## Formation energy among crystals that contain gallium

Search across 11 crystals that contain gallium. Target formation energy: -0.172 eV/atom ± 0.020 eV/atom. Each candidate is run with PET-OMAD-S in UPET 0.3.1. Mean atomic mass is already known for all candidates:

| candidate | structure | mean atomic mass (u) |
|---|---|---|
| GaPt3 | Cu3Au type | 163.7 |
| Ga4In2Sb5N | P3m1 | 94.3 |
| Al3Ga2P5 | R3m | 37.5 |
| AlGaIn2Sb2As2 | Pm | 90.0 |
| GaInN2 | R3m | 53.1 |
| AlGa3P3N | R3m | 42.9 |
| ZnGaPS | R3m | 49.5 |
| La2ZnGaAg4 | R-3m | 105.6 |
| GaIn3Sb3As | Pmm2 | 106.8 |
| Ga2CuAgSe4 | P1 | 78.3 |
| Ga4InSb3As2 | R3m | 90.9 |

Among crystals that contain gallium, earlier results link a higher mean atomic mass to a higher formation energy in most cases. The search uses this to pick the next candidate. Run 1, GaInN2: -0.236 eV/atom. This lies below the target. A crystal with a higher mean atomic mass is tried next: Ga2CuAgSe4, at 78.3 u. The result is -0.378 eV/atom. Ga2CuAgSe4 goes the wrong way. Mean atomic mass alone does not decide the outcome. Result too low. Next candidate GaIn3Sb3As, mean atomic mass 106.8 u, higher than before. Result -0.103 eV/atom. Linear estimate: mean atomic mass near 99.6 u. Ga4In2Sb5N, at 94.3 u, is nearest among those left and gives 0.112 eV/atom. Ga4In2Sb5N moves away from the target despite its mean atomic mass. The rule of thumb is only rough. Result too high. Next candidate AlGaIn2Sb2As2, mean atomic mass 90.0 u, lower than before. Result -0.174 eV/atom. This crystal meets the target within tolerance. The search stops here.